We search among 10 crystals of space group Amm2 that contain lead for one with a density of states near the Fermi level of 0.237 states/eV per atom. A difference of 0.008 states/eV per atom is allowed. Each candidate is calculated in turn with r2SCAN in VASP 6.6.1. Before these calculations, all structures had been relaxed with PBEsol.

The known values of the mean atomic mass are these:

```
candidate	mean atomic mass (u)
Si5Pb3	95
Ca2GaPb	89
TiNbPb2O6	65
CdPbTeSe	132
GePb4C3	117
Au4SiPbP4	115
NiCu2Ag3Pb2	115
Zn3GaNi3Pb	81
Ca2AgPb	99
SnPbPF	94
```

Earlier results for crystals of space group Amm2 that contain lead show a pattern. Those with a higher mean atomic mass mostly have a lower density of states near the Fermi level. We use this to choose the next candidate.

The search begins with Ca2GaPb, which gives 0.275 states/eV per atom. Too high. We need a higher mean atomic mass, so we take Si5Pb3 (95 u). It gives 0.234 states/eV per atom. This is the crystal we want. It took two runs to find it.